### Search among crystals that contain niobium for a given density

Which of 16 crystals that contain niobium has a density within 0.3 g/cm³ of 7.5 g/cm³? Candidates are calculated one by one with PBEsol in the unnamed plane-wave code.

The candidates and their known mean atomic mass are as follows.

\begin{tabular}{lr}
\hline
candidate & mean atomic mass (u) \\
\hline
NbP (Cmcm) & 61.94 \\
Zr2Hf2TaNbN6 (Amm2) & 74.78 \\
Ta2Nb3 (R-3m) & 128.12 \\
NbAlC (R3m) & 43.97 \\
ZrNbMo2N4 (P2/m) & 54.01 \\
NbAl2W5 (P-4m2) & 133.26 \\
NbCu2 (Immm) & 73.33 \\
NbWC (P3m1) & 96.25 \\
NbVN2 (P-62m) & 42.97 \\
ZrNb2VN4 (P3m1) & 48.00 \\
NbCu (I4\_1/amd) & 78.23 \\
Mg2HfNbO6 (P4/mmm) & 41.60 \\
NbMo3N4 (P4/mmm) & 54.60 \\
HfTaNbRu3 (P4mm) & 125.93 \\
NbNiGe2 (P4/nmm) & 74.21 \\
Na3NbO8 (I-42m) & 24.16 \\
\hline
\end{tabular}

In earlier results for crystals that contain niobium, the mean atomic mass and the density mostly rise together: a higher mean atomic mass comes with a higher density. This is used to select candidates.

NbMo3N4 is calculated first and gives 9.0 g/cm³. Since the value is above the target, a crystal with a lower mean atomic mass is chosen next. This is Mg2HfNbO6 (41.60 u), which gives 5.4 g/cm³. Fitting a straight line to the last two points gives a target mean atomic mass near 49.18 u. ZrNb2VN4, with 48.00 u, is the nearest candidate left and gives 7.8 g/cm³. At 7.8 g/cm³, ZrNb2VN4 reaches the target. In total, three runs were needed.